We want the biaxial strain in the (110) plane at which CdCu2SiTe4 (I-42m) has an in-plane stress of 2.4 GPa, give or take 0.2 GPa. To find it we run r2SCAN calculations with VASP 6.6.1. We're limited here, because the only settings available for a run are -2.4, -1.2, +1.2 and +2.4 %.

We start at -1.2 %, which gives -1.5 GPa.
What we have so far is too low. Physics helps here: more stretching needs more tensile stress. Following that, the next setting is +1.2 %, and it gives 1.2 GPa.
From the last two runs, a straight line suggests about +2.3 %. So +2.4 % is next, being the nearest we have, and it comes out at 2.3 GPa.
That result is within the tolerance, and the search ends.